**Finding the pressure that gives GaInO3 (C2/m) the wanted change in volume per atom**

Which pressure gives GaInO3 (C2/m) a change in volume per atom of -4.7 %, within 0.2 %? Calculations with PBE in CP2K will tell us. The runs available to us cover 2, 4, 6 and 8 GPa, and nothing in between.

At 2 GPa, the first calculation comes out at -1.5 %. Look at where we started: an end of the range, and the value was already too high. Only one direction is left, so we go to 4 GPa, which gives -2.9 %.

A straight line through the last two runs hits the target at about 6.6 GPa. The nearest available setting is 6 GPa, and there we get -4.2 %. Since the step was in the right direction but too small, 8 GPa is next, and it gives -5.4 %. That leaves us with no match. The neighbours 6 GPa and 8 GPa straddle -4.7 % without either meeting the tolerance. Closest is 6 GPa, with -4.2 %. If we just draw a straight line between their results, it reaches -4.7 % around 6.8 GPa.